Goal: a density of 6.664 g/cm³ for AlGaIn6N8 (P3m1), within 0.010 g/cm³, by choosing the biaxial strain in the (0001) plane. Method: PBEsol, run in VASP. Runs are available only at -1.2, 0, +1.2 and +2.4 %.

The first run, at 0 %, gives 6.556 g/cm³. At this point the value is too low. A known fact helps here: stretching a crystal usually lowers its density. It points the search toward −1.2 %. The value for −1.2 % is 6.661 g/cm³. This meets the target within the tolerance. The search took two runs.